Goal: an effective hole mass of 1.7 mₑ, within 0.1 mₑ, among 13 crystals of two elements. The effective hole mass comes from r2SCAN calculations in VASP 6.6.1, one candidate at a time. Below, the candidates are listed with their band gap, taken from earlier calculations.

| candidate | structure | band gap (eV) |
|---|---|---|
| TiO2 | I4_1/amd | 2.49 |
| PbTe | rock salt | 1.09 |
| Gd2O3 | P-3m1 | 4.14 |
| CeO2 | fluorite | 2.16 |
| CO2 | P4_12_12 | 7.36 |
| Y2O3 | P2_1/m | 3.34 |
| Si5Ge7 | Pm | 0.62 |
| Lu2O3 | R-3c | 4.58 |
| Si11Ge | P-4m2 | 0.72 |
| PbS | P6_3/mmc | 1.73 |
| CaBr2 | rutile | 5.01 |
| InI | CsCl type | 1.17 |
| TlCl | rock salt | 2.72 |

For crystals of two elements, earlier results suggest that a larger band gap mostly goes with a larger effective hole mass, and the choice of candidates follows this.

Starting with Lu2O3, the effective hole mass is 1.4 mₑ. Too low, so I pick CaBr2, whose band gap is larger at 5.01 eV. Its result is 1.7 mₑ. The target is met by CaBr2, with 1.7 mₑ, after two runs in all.